Solving for the biaxial strain in the (0001) plane at which ScAlN2 (P3m1) reaches a target strain normal to the plane

At which biaxial strain in the (0001) plane does the strain normal to the plane of ScAlN2 (P3m1) come to -1.85 %, within 0.40 %? We answer this with PBE calculations in VASP. The search is limited to the settings -3, -1.5, +1.5 and +3 %.

We start at -1.5 %. The result is 1.70 %. The value so far is too high. We know that a crystal that is stretched in a plane usually gets thinner across it. The next setting is therefore +3 %. It gives -4.58 %. The linear estimate from the last two runs is about +1.0 %. We run the nearest setting, +1.5 %. The result is -2.01 %. This is close enough. The search is complete after three runs.